Target: a surface energy of 0.72 J/m², within 0.03 J/m², among 13 films that contain sodium. Calculations run one candidate at a time, with PET-OMat-S in UPET. The candidates, with mean nearest-neighbour distance as known from earlier calculations:

| candidate | crystal structure | film | mean nearest-neighbour distance (Å) |
|---|---|---|---|
| Na2CdSnSe4(010) | C2/m | 8.0 Å | 2.6889 |
| Na2CdPb(110) | F-43m | 5.3 Å | 3.1133 |
| NaBiSeS(11-20) | R3m | 6.1 Å | 2.6934 |
| NaGeN(11-20) | P6_3mc | 6.2 Å | 2.0351 |
| NaCl(110) | rock salt | 18.1 Å | 2.7947 |
| Na2Se(110) | antifluorite | 9.7 Å | 2.8944 |
| Na6ZnSn2(010) | C2/m | 5.5 Å | 2.8922 |
| NaFeAs(100) | P4/nmm | 5.8 Å | 2.5597 |
| NaYS2(11-20) | R-3m | 4.0 Å | 2.6154 |
| NaBeAs(11-20) | P6_3/mmc | 5.7 Å | 2.3703 |
| NaFeF3(110) | Cmcm | 6.0 Å | 2.0532 |
| NaBr(001) | rock salt | 6.0 Å | 2.9449 |
| NaFeO2(11-20) | R-3m | 6.1 Å | 1.9162 |

In films that contain sodium, mean nearest-neighbour distance is a useful guide, since earlier results mostly pair a larger mean nearest-neighbour distance with a lower surface energy.

NaFeF3(110) is calculated first and gives 0.47 J/m². Since the value is too low, NaFeO2(11-20) is tried next for its smaller mean nearest-neighbour distance of 1.9162 Å. It gives 1.61 J/m². Following a straight line through the last two results, a mean nearest-neighbour distance of about 2.0232 Å should fit. NaGeN(11-20), with 2.0351 Å, is the nearest remaining and gives 0.70 J/m². This is the crystal sought, and the search ends.